### Searching among crystals that contain beryllium for a given minimum direct gap

Which of 13 crystals that contain beryllium has a minimum direct gap of 2.563 eV, to within 0.300 eV? To answer this, the minimum direct gap is calculated for one candidate at a time, with HSE06@PBE in GPAW. The geometries were not relaxed with the method used here but beforehand with PBE. For each candidate we already know the mean atomic mass, as listed below.

| candidate | mean atomic mass (u) |
|---|---|
| BeCd2HgS4 (Pm) | 70 |
| BeSO4 (I-4) | 18 |
| BeCdSeS (Cm) | 58 |
| Be3HgSeS3 (P3m1) | 50 |
| CsBe2BO3F2 (R32) | 28 |
| BeCdTeSe (P3m1) | 82 |
| BeCd2Se2S (Imm2) | 71 |
| Zn3Be3Se2S4 (Cm) | 42 |
| ZnBeO2 (Pmn2_1) | 27 |
| ZnBeSe2 (P3m1) | 58 |
| LiBeAs (P6_3/mmc) | 30 |
| K4BeAsP (R3m) | 39 |
| Zn2BeTeS2 (Imm2) | 55 |

The choice is guided by earlier results for crystals that contain beryllium, in which those with a higher mean atomic mass mostly have a smaller minimum direct gap.

The first candidate is BeCd2HgS4, whose minimum direct gap comes out as 1.884 eV. As the result lies below the target, the next choice is BeCdSeS, with a lower mean atomic mass of 58 u. It gives 2.531 eV. This is the crystal that was sought, so the search stops after two runs.